## Finding the pressure at which K2AgWBr6 (Fm-3m) reaches a target mean nearest-neighbour distance

The question is at which pressure the mean nearest-neighbour distance of K2AgWBr6 (Fm-3m) reaches 2.7741 Å, within 0.0040 Å. We answer it with PBEsol calculations in GPAW 26.7.0. Any run has to use one of 0, 1, 2 and 4 GPa. Settings in between are not available.

Starting from 4 GPa, we obtain 2.7343 Å. So far the result is too low. The physics helps here: pressure usually brings the atoms closer together. Following that, we run 2 GPa and obtain 2.7643 Å.

The linear estimate from the last two runs is about 1.3 GPa. The nearest setting we can use is 1 GPa: 2.7818 Å. So the search ends without a match. 1 GPa and 2 GPa are adjacent settings that bracket 2.7741 Å, but neither is close enough. Of the two, 1 GPa is closer, giving 2.7818 Å. A linear estimate puts the crossing at about 1.4 GPa.